The exercise asked which of 9 crystals that contain hydrogen had a minimum direct gap of 0.5 eV, within 0.1 eV. The minimum direct gap was calculated with PBEsol+D3(BJ) in GPAW 26.7.0, one candidate at a time. We took the crystal structures as previously relaxed with PBE+D3(BJ). The known mean atomic mass of each candidate is given below.

```
candidate         mean atomic mass (u)
LiHO (P4/nmm)                      8.0
MgZnH4O4 (C2/m)                   15.8
CaHBr (P4/nmm)                    40.3
CdH2O2 (P-3m1)                    29.3
InH4NF4 (I4/mcm)                  20.9
Rb5PH2 (P4/mmm)                   57.5
H2O (I4_1/amd)                     6.0
GaH4NF4 (I4/mcm)                  16.4
AlH3O3 (P2_1/c)                   11.1
```

For crystals that contain hydrogen, earlier results indicated that a higher mean atomic mass mostly went with a smaller minimum direct gap. We used this to choose among the candidates.

The first candidate was MgZnH4O4, whose minimum direct gap came out as 3.2 eV.

The last value exceeded the target, so CdH2O2, with its higher mean atomic mass of 29.3 u, was calculated next, giving 1.9 eV.

Drawing a straight line through the last two results, we estimated that the target lay at a mean atomic mass of about 43.8 u. The closest remaining candidate was CaHBr (40.3 u), which gave 3.8 eV.

For CaHBr, the result went the wrong way despite the rule of thumb. Clearly mean atomic mass was not all that mattered, and the search continued. Since the last result was too high, a candidate with a higher mean atomic mass was taken. For Rb5PH2 (57.5 u), 0.5 eV was obtained.

The result was within the tolerance of the target, which identified this crystal as the one sought.